Which of the 13 films that contain lanthanum has a surface energy within 0.03 J/m² of 0.81 J/m²? I calculated the candidates in turn with PET-OMat-S, using UPET.

From earlier calculations, the mean nearest-neighbour distance is already available for all candidates:

```
candidate      crystal structure    film  mean nearest-neighbour distance (Å)
LaMnSi2(001)                Cmcm   4.0 Å                                2.552
LaTiSi2(110)              Pmn2_1  10.1 Å                                2.593
LaAlO3(100)               I4/mcm   8.1 Å                                1.977
LaFeSi(100)               P4/nmm   8.1 Å                                2.454
LaNiBi(110)         half-Heusler  11.7 Å                                2.732
LaTiGe2(001)                Cmcm   4.1 Å                                2.712
La2Sb(100)                I4/mmm   7.0 Å                                3.283
La2ZnAu(110)              P4/mmm  10.7 Å                                3.120
La3Pb7(100)                 Cmmm   9.5 Å                                3.298
LaNi2As2(101)             I4/mmm   7.6 Å                                2.456
LaB6(110)                  Pm-3m   8.8 Å                                1.873
LaLuY2O6(010)                 Cm   3.6 Å                                2.134
La3Sn(111)            Cu3Au type   5.8 Å                                3.336
```

Among films that contain lanthanum, a larger mean nearest-neighbour distance has generally gone together with a lower surface energy in earlier results. The selection here is guided accordingly.

Starting with LaB6(110), the result is 2.44 J/m².

The value is too high. Moving to a larger mean nearest-neighbour distance, the next candidate was La3Sn(111), with 3.336 Å, and it gave 0.62 J/m².

A linear estimate from the last two results points to a mean nearest-neighbour distance near 3.183 Å. The closest remaining candidate is La2ZnAu(110), at 3.120 Å, which gives 0.64 J/m².

Too low, so LaNiBi(110) was next, as its mean nearest-neighbour distance of 2.732 Å is smaller. The result was 0.81 J/m².

This crystal is therefore the one that was sought.